To find which of 10 crystals that contain titanium reaches a mean nearest-neighbour distance of 2.02 Å to within 0.03 Å, candidates were calculated in turn using MACE-MPA-0 as implemented in MACE 0.3.16. The candidates are listed below together with their known mean atomic masses.

```
candidate   structure  mean atomic mass (u)
Ti2CN            Pmmm                 30.44
Ti3VSi2Ge2       Pmmm                 49.50
HfTi3Al2C2       P3m1                 50.01
Li8TiO6           R-3                 13.29
Hf2Ti2CN           P2                 79.79
ZrTiSi2O8          P1                 26.94
Ti3NbCo8          R3m                 59.00
TiCu2W         P4/mmm                 89.70
TiSi2        fluorite                 34.68
Ti3InO6            R3                 35.44
```

For crystals that contain titanium, earlier calculations indicate that the mean nearest-neighbour distance is mostly larger where the mean atomic mass is higher. The search made use of this. For Ti3NbCo8, the first crystal calculated, the mean nearest-neighbour distance is 2.49 Å. Too high a value calls for a lower mean atomic mass, so ZrTiSi2O8, with 26.94 u, follows and gives 1.69 Å. Drawing a straight line through the last two points suggests a mean atomic mass of roughly 40.16 u, and Ti3InO6, at 35.44 u, is the closest candidate left. Its value is 2.00 Å. Its result meets the target of 2.02 Å within the tolerance, which identifies it as the crystal sought.